## Which biaxial strain in the (110) plane gives SiC (zinc blende) the wanted density?

Here I looked for the biaxial strain in the (110) plane that gives SiC (zinc blende) a density of 3.01 g/cm³, allowing a deviation of 0.02 g/cm³. All runs used PET-OMat-S in UPET. One thing to be aware of is that the setting cannot be varied freely. Runs are possible at -3, -1.5, 0, +1.5 and +3 % and at no other values.

Starting at 0 %, the value is 3.18 g/cm³.

The current result is too high, and stretching a crystal usually lowers its density. Putting those two together, the next setting to try was +3 %. It gave 3.02 g/cm³. That is within the tolerance, so the search stops here.